### Finding the biaxial strain in the (001) plane that gives GeS2 (I-42d) a chosen minimum direct gap

For GeS2 (I-42d), we search for the biaxial strain in the (001) plane that brings the minimum direct gap to 4.13 eV, accepting any result within 0.01 eV. All runs use mTASK in VASP. The crystal structures used here had been relaxed beforehand with HSE06. Runs are available at -1.5, 0, +1.5 and +3 % and at no other settings.

A first calculation at 0 % returns 4.07 eV.
That is below the target. To learn which way to go we need a second point, and at +3 % the result is 4.12 eV.
This is within the tolerance, so the search is complete.